Which pressure gives ZnSiN2 (P3m1) a mean nearest-neighbour distance of 1.769 Å, within 0.001 Å? Runs with PET-OMAD-S+D3(BJ) in UPET 0.3.1 settle the question. Calculations are available only at the following settings: 0, 1.5, 3 and 4.5 GPa.

The first run, at 0 GPa, gives 1.773 Å.

Because pressure usually brings the atoms closer together and the value so far is too high, 1.5 GPa is the setting to try next. It gives 1.769 Å. The result meets the target of 1.769 Å within the tolerance, so no further run is needed. The search took two runs.